For 15 crystals of space group I-42m, the question is which one has a bulk modulus of 52 GPa within 2 GPa. Runs use r2SCAN with GPAW, one crystal at a time. Known volume per atom of the candidates, from earlier calculations:

| candidate | volume per atom (Å³) |
|---|---|
| InCd2AgSe4 | 28.4 |
| NaMg2AlSe4 | 26.4 |
| Ga2CdPbAs4 | 26.2 |
| AlCd2AuTe4 | 32.4 |
| GaInAg2S4 | 23.1 |
| SrLi2GeS4 | 21.1 |
| GaAgHg2Se4 | 27.3 |
| NbCu3Se4 | 21.9 |
| AlCd2CuTe4 | 31.0 |
| Cu2HgBr4 | 27.8 |
| Cu2HgI4 | 33.8 |
| Ga2CdSiAs4 | 23.4 |
| Zn2AlAgS4 | 20.3 |
| Na2CdSiS4 | 24.3 |
| CdAg2SiS4 | 22.3 |

The candidates are crystals of space group I-42m. Earlier results for crystals of space group I-42m indicate that a larger volume per atom mostly comes with a lower bulk modulus, and this guides which candidate is tried.

Ga2CdPbAs4 comes first and gives 60 GPa.

This is too high, so a crystal with a larger volume per atom is next: InCd2AgSe4, with 28.4 Å³. It gives 52 GPa.

The value lies within the tolerance, so this crystal is the answer to the search.